Task: among 10 crystals of four elements, identify one whose maximum zone-centre phonon frequency without LO shift is 803 cm⁻¹ to within 20 cm⁻¹. The maximum zone-centre phonon frequency without LO shift is obtained with PBEsol calculations in VASP, one crystal at a time. Earlier calculations give the volume per atom of each candidate, listed below.

```
candidate,structure,volume per atom (Å³)
LaMg2TaO6,R-3,12.77
MgCd3Se2S2,Cmm2,25.89
ScIn2BN4,P3m1,12.98
MgTiAl2O6,R-3,9.92
Ca2ZnMoO6,I4/m,11.56
AlGaInP3,Imm2,21.87
RbNaMgF4,P4/mmm,16.85
Mg2ZrHfO6,P4/mmm,13.33
CsKMgS2,P-4m2,29.80
K3Li3AsP,R3m,26.84
```

In earlier results for crystals of four elements, the volume per atom and maximum zone-centre phonon frequency without LO shift mostly move in opposite directions, a larger volume per atom going with a lower maximum zone-centre phonon frequency without LO shift. This shapes the choice.

First, K3Li3AsP: 539 cm⁻¹.

Since the value falls short of the target, we choose a smaller volume per atom: AlGaInP3 (21.87 Å³), which gives 426 cm⁻¹.

The result for AlGaInP3 moved away from the target, against the rule of thumb, so the volume per atom is not all that counts. The search continues. Since the value falls short of the target, we choose a smaller volume per atom: Ca2ZnMoO6 (11.56 Å³), which gives 810 cm⁻¹.

Result: Ca2ZnMoO6 gives 810 cm⁻¹, which meets the target. Three runs were needed in all.